**Picking a crystal by its volume per atom among crystals that contain oxygen**

We are looking among 12 crystals that contain oxygen for one with a volume per atom of 11.41 Å³, give or take 0.30 Å³. Each candidate is calculated separately with PBE in Quantum ESPRESSO 7.5.

This table gives the known mean atomic mass for every candidate.

```
candidate         mean atomic mass (u)
NaW3O9 (P6/mmm)                     55
Zr3VO8 (Immm)                       38
GeO2 (P4_2/mnm)                     35
La2TeO2 (I4/mmm)                    87
Y2O3 (R-3c)                         45
MgCu2O4 (I4_1/a)                    31
SnSiO4 (I4_1md)                     35
LiBiO3 (R-3)                        53
GeO2 (I-4m2)                        35
Sr2ZrTiO6 (Pmna)                    41
AlPbH2O2F3 (P-1)                    36
Sr2ZrHfO6 (R3m)                     54
```

Among crystals that contain oxygen, a higher mean atomic mass has mostly gone with a larger volume per atom in earlier results. That guides which candidate we try. We start with Sr2ZrHfO6: 14.42 Å³. Too high. We move to a lower mean atomic mass and take Zr3VO8, with 38 u, which gives 12.32 Å³. A straight line through the last two results puts the target at a mean atomic mass of about 31 u. The nearest remaining candidate is MgCu2O4, at 31 u, and it gives 9.97 Å³. Too low. We move to a higher mean atomic mass and take AlPbH2O2F3, with 36 u, which gives 11.54 Å³. That is close enough to 11.41 Å³. This crystal is the answer, and the search took four runs.